The biaxial strain in the (010) plane at which the strain normal to the plane of NiPt3Si4 (Pm) reaches −1.093 %, within 0.300 %, was determined from PET-OMat-S calculations performed with UPET. Only the settings -2, -1, +1 and +2 % could be sampled in the calculations.

The search was started at −1 %, where 1.269 % was found.

The value obtained so far was too high. Since a crystal that is stretched in a plane usually gets thinner across it, the search moved to +1 %, which gave −1.268 %.

This result agrees with the target within the tolerance, so that no further runs were required.

Interpolation between the runs places a value of exactly −1.093 % at about +0.86 %.